Question: which biaxial strain in the (001) plane gives CeO2 (fluorite) a volume per atom of 12.943 Å³, to within 0.030 Å³? Runs with GPAW at the WC level settle it. No setting other than -1.5, -0.75, 0, +0.75 and +1.5 % can be run.

First result: 13.469 Å³, at +1.5 %. So far the result is too high, and stretching a crystal usually gives it more volume. The search therefore moves to 0 %, with 13.193 Å³. A straight line through the last two runs reaches the target near -1.36 %. The nearest available setting, -1.5 %, gives 12.924 Å³. That is within tolerance, so no further run is needed. The search took three runs.